For Ti2SnC (P6_3/mmc), the question is which strain along [0001] under uniaxial stress gives a uniaxial stress of -5.2 GPa, within 0.5 GPa. Calculations with PBEsol, run in the unnamed plane-wave code, are used to answer it. Keep in mind that runs exist only for -2, -1, +1 and +2 %, so the answer must be one of these settings.

The first run, at +1 %, gives 2.4 GPa.

Because more stretching needs more tensile stress, a result that is too high tells us which side to search on. The next run uses -2 % and gives -5.1 GPa. The value is within the tolerance, which completes the search after two runs.